We search 12 crystals that contain scandium for a mean nearest-neighbour distance of 2.1701 Å within 0.0200 Å. The mean nearest-neighbour distance of each candidate is calculated separately with WC in SIESTA. For all candidates, the mean atomic mass is known in advance, as listed below.

| candidate | structure | mean atomic mass (u) |
|---|---|---|
| ScVSiGe | P2_1 | 49.2 |
| KMg2ScF8 | Cm | 23.7 |
| ScZnInO4 | R3m | 41.3 |
| ScTaO4 | I-4m2 | 48.3 |
| Sc5Al2N7 | R-3m | 26.9 |
| KScO2 | R-3m | 29.0 |
| Sc4GeSnTe8 | C222 | 99.4 |
| Sc5Ga2N7 | R-3m | 33.0 |
| Na2ScTe2F | Cmmm | 60.9 |
| Mg2ScSe3F | P-6m2 | 49.9 |
| Sc5In2N7 | R-3m | 39.5 |
| ScZn3C2 | P6/mmm | 44.2 |

We rely on a trend found in earlier results for crystals that contain scandium. A higher mean atomic mass there mostly comes with a larger mean nearest-neighbour distance. This trend informs which candidate to try.

The search starts with KMg2ScF8, which gives 2.0180 Å. The result is below the target. A higher mean atomic mass is chosen next: Sc5In2N7, with 39.5 u, which gives 2.2512 Å. A linear estimate from the last two results places the target near a mean atomic mass of 34.0 u. The closest remaining candidate is Sc5Ga2N7, at 33.0 u, which gives 2.1988 Å. A linear estimate gives a mean atomic mass of about 29.4 u. Among the remaining candidates, KScO2 comes closest at 29.0 u. It gives 2.2798 Å. The rule of thumb fails for KScO2, whose result moved away from the target. The mean atomic mass does not account for everything. Since the value is too high, Sc5Al2N7 is taken next for its lower mean atomic mass of 26.9 u. The result is 2.1711 Å. The result agrees with the target of 2.1701 Å within the tolerance. This crystal is the one looked for.